Tuning the density of SnO2 (Pbcn) through the share of Sn replaced by Si

To find the share of Sn replaced by Si at which SnO2 (Pbcn) attains a density of 6.6 g/cm³, within 0.1 g/cm³, we performed a series of r2SCAN calculations with VASP. Since runs are possible only at 0, 25, 50, 75 and 100 %, the answer is restricted to these values.

At 0 %, the initial run gives 7.0 g/cm³.

With the first run at the edge of the range giving too high a value, the search could continue in one direction only, and the run at 25 % then gave 6.6 g/cm³.

This value lies within the tolerance, so the search was complete after two runs.